I looked for a crystal among 11 crystals of space group Cm that contain antimony with a maximum zone-centre phonon frequency without LO shift of 197.7 cm⁻¹, within 7.0 cm⁻¹, calculating the maximum zone-centre phonon frequency without LO shift for one candidate at a time with PET-MAD-S 1.6 in UPET 0.3.1. The bulk modulus of each candidate is known from earlier calculations and is listed below.

```
candidate    bulk modulus (GPa)
Al2GaSb2P                  58.8
Ga5SbAs3P                  62.3
Al8GaInSb10                49.8
Ga3In3SbAs5                55.9
Al4SbAsP2                  66.7
Ga3SbAsP                   62.0
Al2GaAuSb4                 53.5
WMoSbP3                   149.3
Ga6SbN5                   130.1
Al3GaSb3As                 53.9
Ga6Bi5Sb                   43.2
```

To choose among the candidates, I relied on earlier results for crystals of space group Cm that contain antimony: in these, the maximum zone-centre phonon frequency without LO shift is mostly higher where the bulk modulus is higher.

For the first candidate, Al3GaSb3As, the calculation gives 344.0 cm⁻¹.

Since the result exceeds the target, the next candidate has a lower bulk modulus. I took Ga6Bi5Sb (43.2 GPa) and obtained 201.3 cm⁻¹.

The search therefore ends here, with this crystal as the one sought.